The question was at which number of layers the electron affinity of Sb2Se3 (Pnma) reached 4.232 eV, within 0.006 eV. We answered it with PBE+D3(BJ) calculations in VASP 6.6.1. The available settings were 1, 2, 3 and 4 layers. No others could be used.

A first run at 3 layers came out at 4.218 eV. That was too low. One run did not show which way to go, so we tried 2 layers. It gave 4.232 eV. With 4.232 eV at 2 layers, the target was met. In total we made two runs.